At what share of Si replaced by Sn does Si3GeO8 (Immm) reach a mean nearest-neighbour distance of 1.84 Å, to within 0.01 Å? I run PBE calculations in ABINIT to answer that. I can run the calculations at 0, 33.3, 66.7 and 100 % and at no other settings.

The first result, at 0 %, is 1.79 Å. A value below the target came from the very first run, which used an extreme setting. Only the settings on the opposite side are left, and 33.3 % is tried next, giving 1.84 Å. That is within the tolerance, and the search stops here.